For Cd3Te2Se (I-4m2), the minimum direct gap depends on the pressure. We look for the setting that gives 0.52 eV, within 0.01 eV, using WC in GPAW. The atomic positions and cell shapes had already been relaxed with PBEsol. The present calculations start from those structures. Not every setting can be computed. The runs are limited to 0, 1.5, 3 and 4.5 GPa.

A first calculation at 0 GPa gives 0.49 eV. The opening run, at one extreme of the settings, fell short of the target. Because of this, only settings on one side are left. We try 1.5 GPa next and obtain 0.56 eV. No setting gives a result within the tolerance. The target, 0.52 eV, lies between the results for the neighbours 0 GPa and 1.5 GPa. The closer of these is 0 GPa, at 0.49 eV. If we interpolate linearly, the target would be reached at about 0.6 GPa.